Problem: which of 9 crystals that contain indium has a Debye temperature of 292.25 K, within 5.00 K? The Debye temperature is calculated with PET-OMAD-S in UPET, one candidate at a time. For each candidate, the mean atomic mass is already available:

```
candidate	structure	mean atomic mass (u)
Al3In3As5P	Cm	69.2
In3SbAsP	Cm	95.4
Ga3InBiSb2P	Cm	100.9
InPt3	Cu3Au type	175.0
GaIn4BP6	Cm	60.5
AlGa2In2Sb5	C222	100.5
Al3InAg4	P-6m2	78.4
AlIn4As3P2	Cm	77.3
Y2ScInN4	Cm	49.2
```

In earlier results for crystals that contain indium, the mean atomic mass and the Debye temperature mostly move in opposite directions: a higher mean atomic mass, a lower Debye temperature. This trend guides the search among the candidates.

For GaIn4BP6, the first candidate, the calculated Debye temperature is 337.06 K. To lower the result, AlIn4As3P2 is taken next, with a higher mean atomic mass of 77.3 u. It gives 269.18 K. From the last two results, a straight line places the target near a mean atomic mass of 71.6 u. Nearest among those left: Al3In3As5P (69.2 u). Result: 288.79 K. The tolerance is met, and the search ends with this crystal.